# Selecting a crystal with a set Young's modulus from crystals that contain molybdenum

Among 13 crystals that contain molybdenum, the workflow seeks one with a Young's modulus within 10 GPa of 91 GPa, calculating the Young's modulus with PBE in the unnamed plane-wave code for one candidate at a time. The volume per atom of every candidate is known from earlier calculations and is listed below.

| candidate | volume per atom (Å³) |
|---|---|
| TaW2MoN4 (P3m1) | 10.4 |
| WMo2Sn6 (C222) | 19.9 |
| NbNiMo2 (Heusler) | 15.2 |
| MoPb2 (P6_222) | 22.7 |
| Zr2V2WMo (C2/m) | 17.5 |
| Zn3Mo (Cu3Au type) | 14.4 |
| Nb2NiWMo4 (P4/mmm) | 15.9 |
| WMoO6 (P2_1/m) | 14.5 |
| Ru6WMo (P-6m2) | 14.3 |
| MoSiAs (P4/nmm) | 15.6 |
| NbMo5 (P2/m) | 16.1 |
| W2MoSn6 (C222) | 19.9 |
| TaMo3 (Fm-3m) | 16.3 |

In earlier results on crystals that contain molybdenum, volumes per atom and Young's moduli mostly move in opposite directions, a larger volume per atom going with a lower Young's modulus. The search relies on this. Starting with WMoO6, the result is 176 GPa. Too high. A candidate with a larger volume per atom is next, TaMo3 (16.3 Å³), which gives 281 GPa. The result for TaMo3 moved away from the target, against the rule of thumb, so volume per atom is not all that counts. The search continues. Next, with a larger volume per atom: W2MoSn6 (19.9 Å³), giving 174 GPa. The linear estimate from the last two results is a volume per atom of about 22.7 Å³. The closest candidate left is MoPb2, at 22.7 Å³, which gives 98 GPa. With this crystal the target 91 GPa is met, and the search ends after four runs.